Locating a crystal of specified band gap among crystals that contain silicon

Candidates are drawn from 11 crystals that contain silicon, and for each in turn the band gap is calculated with RPBE in VASP. The aim is a value of 3.10 eV, within 0.20 eV. Before these calculations, the structures were relaxed with PBEsol. The candidates and their known mean atomic masses are listed here.

```
candidate        structure  mean atomic mass (u)
SiGe                    Cm                  50.4
Ni4Pt4Si5Ge3            Pm                  85.8
CoPtIrRuSi8           Pmm2                  64.3
Ni2Pt2SiGe3             Pm                  94.2
SiGeSn2                R3m                  84.5
ZrSiO4               I-4m2                  30.6
SiCO4                   P2                  17.3
MgSiN2              Pna2_1                  20.1
SiGeO4              Pmn2_1                  27.5
SiGe           zinc blende                  50.4
HfNiSi        half-Heusler                  88.4
```

Within crystals that contain silicon, earlier work shows that a smaller band gap is mostly found together with a higher mean atomic mass, and candidates are chosen accordingly.

SiGe (Cm) is taken first. Its band gap is 0.19 eV.

With the result below the target, MgSiN2 follows, having a mean atomic mass of 20.1 u, which is lower. Its result is 4.20 eV.

From the last two results, a linear estimate suggests a mean atomic mass of about 28.4 u. The remaining candidate nearest to this is SiGeO4 (27.5 u), giving 2.88 eV.

The search ended without a match. On the results so far and the rule that guided the search, the wanted crystal should have a mean atomic mass between 20.1 u and 27.5 u, but none of the untried candidates falls within that range. The closest result was that of SiGeO4, at 2.88 eV.